This study addressed the strain along [001] under uniaxial stress required for a minimum direct gap of 1.65 eV in AlInP2 (P-4m2), within 0.01 eV. The minimum direct gap was calculated with PBE using GPAW 26.7.0. Only the settings -3, -2, -1 and 0 % were available for the calculations.

We started at -3 % and obtained 1.69 eV. With the first result too high at an end of the available range, all remaining candidates lay on a single side. -1 % was tried next and gave 1.61 eV. A straight line through the last two runs reached the target at about -2.0 %. The nearest available setting, -2 %, gave 1.65 eV. This value fell within the tolerance, so the search was concluded after three runs.